## Finding the biaxial strain in the (100) plane that gives ZrHf3Se8 (P2/m) the wanted mean nearest-neighbour distance

Question: which biaxial strain in the (100) plane brings the mean nearest-neighbour distance of ZrHf3Se8 (P2/m) to 2.676 Å, within 0.001 Å? We use PBE+D3(BJ) calculations in VASP 6.6.1 to find out. Only the settings -0.75, 0, +0.75 and +1.5 % can be used for the runs.

We start at 0 %. The result is 2.667 Å. The value so far is too low. Since stretching a crystal usually moves its atoms apart, we move to +1.5 %. It gives 2.678 Å. Between 0 % and +1.5 % the target must be crossed. So the next run is at +0.75 %. This gives 2.672 Å. The search ends without a match. The results for +0.75 % and +1.5 % enclose 2.676 Å, but both miss the tolerance. We report +1.5 %, which gives 2.678 Å. A straight line between the two points gives roughly +1.25 %.